Sought is a crystal among 10 tantalum-doped crystals whose substitution energy lies within 0.1 eV of 1.2 eV. Calculations use PET-OMAD-S in UPET, one candidate after another.

From earlier calculations, the candidates have the changes in volume per atom shown in the table.

```
candidate   crystal structure                      defect  change in volume (%)
NbP                    I4_1md  Ta-doped, cell of 36 atoms                -0.047
TiWCS                   P-6m2  Ta-doped, cell of 32 atoms                 0.287
Hf2GeSnO8                Immm  Ta-doped, cell of 36 atoms                -0.576
CaZrPt6                P4/mmm  Ta-doped, cell of 32 atoms                -0.436
CaN2                   I4/mmm  Ta-doped, cell of 24 atoms                -0.368
Ba2MgWO6                Fm-3m  Ta-doped, cell of 40 atoms                 0.538
Zr4HfN4                  I4/m  Ta-doped, cell of 36 atoms                -0.731
ZrCu4Ag                 F-43m  Ta-doped, cell of 24 atoms                -1.204
Nb2PC                P6_3/mmc  Ta-doped, cell of 32 atoms                -0.028
TiNbAl2Ru4               R-3m  Ta-doped, cell of 32 atoms                -0.016
```

Among tantalum-doped crystals, a larger change in volume per atom has mostly gone with a lower substitution energy in earlier results, so the search uses this as a guide. Candidate one, Ta-doped Hf2GeSnO8, has a substitution energy of 1.7 eV. That is too high, so a crystal with a larger change in volume per atom comes next: Ta-doped CaN2, with a change in volume per atom of -0.368 %. It gives 0.6 eV. A straight line through the last two results puts the target at a change in volume per atom of about -0.481 %. Of the crystals left, Ta-doped CaZrPt6 comes nearest (-0.436 %) and gives 1.0 eV. Final answer: not found. The search aimed at 1.2 eV and was guided by a rule which, with the results in hand, puts the required change in volume per atom between -0.576 % and -0.436 %. Every untried candidate lies outside this range. Over the three runs, the closest result was 1.0 eV, for Ta-doped CaZrPt6.